Calculations with PBEsol in VASP 6.6.1 are used to find out at which strain along [010] under uniaxial stress the transverse strain of Al3GaIn2N6 (Cm) equals 0.41 %, within 0.04 %. Only the following settings are available for runs: -1.6, -0.8, +0.8 and +1.6 %.

Starting at +0.8 %, we find −0.21 %. Because a crystal that is stretched in one direction usually shrinks across it, a result that is too low points toward −1.6 %. Running at −1.6 %, we obtain 0.42 %. The value falls within the tolerance, so no further runs are needed. In all, the search took two runs.